**Searching over the share of Sc replaced by Al for a target bulk modulus in ScN (rock salt)**

We look for the share of Sc replaced by Al that brings the bulk modulus of ScN (rock salt) to 276.7 GPa, with a tolerance of 2.0 GPa, using LDA calculations in VASP. Calculations are possible at 0, 50, 75 and 100 %, but not at any setting in between.

The first calculation is made at 50 % and gives 240.8 GPa. Since the value is too low and one run cannot indicate the direction, we try 75 % next. This gives 255.2 GPa. The last step went in the right direction but not far enough, so the next run is at 100 %. It gives 276.7 GPa. The target of 276.7 GPa is met within the tolerance, and the search ends here.

For reference, all of the runs are collected in the following table in the order they were made.

```
share replaced (%),bulk modulus (GPa)
50,240.8
75,255.2
100,276.7
```